### A target volume per atom among crystals of three elements

The question is which of 13 crystals of three elements has a volume per atom of 21.678 Å³, within 1.000 Å³. The volume per atom is calculated one candidate at a time with PET-MAD-S 1.6 in UPET 0.3.1.

The known mean atomic mass of each candidate is given in the following table.

| candidate | mean atomic mass (u) |
|---|---|
| LiMgBi (half-Heusler) | 80.1 |
| TiCoSi (Pnma) | 45.0 |
| Y5Si3H (P6_3/mcm) | 58.9 |
| Nb2CN (P-3m1) | 53.0 |
| Ti3AlN4 (P-43m) | 28.3 |
| WMoO6 (P4cc) | 47.0 |
| CsPbI3 (Pnma) | 144.2 |
| TlCuTe2 (I-42d) | 130.8 |
| K6Br3N (Fm-3m) | 48.8 |
| GaIn4Sb5 (Cm) | 113.8 |
| In5AsN4 (Imm2) | 70.5 |
| Al4Sb3P (Pmm2) | 63.0 |
| GaB3As4 (P-43m) | 50.2 |

Earlier results indicate a rule for crystals of three elements. Those with a higher mean atomic mass mostly show a larger volume per atom. The search relies on this rule.

Candidate one is TlCuTe2. Its calculated volume per atom is 31.360 Å³. The result exceeds the target. So we choose GaIn4Sb5, whose mean atomic mass is lower at 113.8 u. Its result is 33.696 Å³. Contrary to expectation, GaIn4Sb5 moved the result away from the target. The mean atomic mass is only a rough guide. Being too high, the value points to a lower mean atomic mass. Accordingly, LiMgBi (80.1 u) is calculated next, giving 22.605 Å³. This crystal fulfils the target of 21.678 Å³. The search is complete.